Calculations with r2SCAN in VASP 6.6.1 are used to find the biaxial strain in the (0001) plane at which the strain normal to the plane of Zn4TeSe2S (P3m1) is −0.563 %, within 0.100 %. Calculations can be carried out only at -2, -1, +1 and +2 %.

Starting at +2 %, the calculation returns −1.149 %. The current value is too low. It is known that a crystal that is stretched in a plane usually gets thinner across it. The search therefore moves to −1 %, which yields 0.537 %. A linear estimate from the last two runs gives about +1.0 %. Since +1 % is the nearest available setting, it is used next, yielding −0.600 %. This value meets the target of −0.563 % within the tolerance, and no further run is needed.